At what share of Cl replaced by Br does the density of LiCl (rock salt) equal 2.2 g/cm³ to within 0.1 g/cm³? This is determined by PBEsol calculations in Quantum ESPRESSO. Runs can be performed at 0, 25, 50, 75 and 100 %, and at no other setting.

Starting at 25 %, the result is 2.6 g/cm³. The value exceeds the target, and the direction of the dependence is not yet known. A second run at 50 % gives 3.0 g/cm³. The last step having gone the wrong way, the next run is placed on the other side, at 0 %, where the result is 2.2 g/cm³. With this result the target of 2.2 g/cm³ is reached within the tolerance, and the search stops.